### Maximum zone-centre phonon frequency without LO shift as a selection criterion for crystals of space group F-43m

From a set of 13 crystals of space group F-43m, a crystal with a maximum zone-centre phonon frequency without LO shift of 419 cm⁻¹ is sought, with a tolerance of 6 cm⁻¹. The maximum zone-centre phonon frequency without LO shift is computed for one candidate at a time using LDA in GPAW.

Each candidate is listed below together with its mean atomic mass, which is already known.

```
candidate  mean atomic mass (u)
LiAgPtSn                  107.2
LiMgPdSn                   64.1
Cd2AgSn                   112.8
LiMgAgSn                   64.5
TaW2Mo                    161.1
Li2AlAg                    37.2
LiMgRhSn                   63.2
Fe2CoGe                    60.8
TiTaRuW                   128.4
Li2InCd                    60.3
TaNbRuW                   139.7
MgAgPdSn                   89.3
MgCuPdSn                   78.2
```

Among crystals of space group F-43m, a higher mean atomic mass has mostly been found together with a lower maximum zone-centre phonon frequency without LO shift in earlier results, and the search is directed accordingly.

The first calculation is carried out for LiMgPdSn and yields a maximum zone-centre phonon frequency without LO shift of 356 cm⁻¹. Being below the target, this result points to a crystal with a lower mean atomic mass. Li2AlAg, whose mean atomic mass is 37.2 u, gives 415 cm⁻¹. This crystal meets the criterion, and no further candidates need to be examined.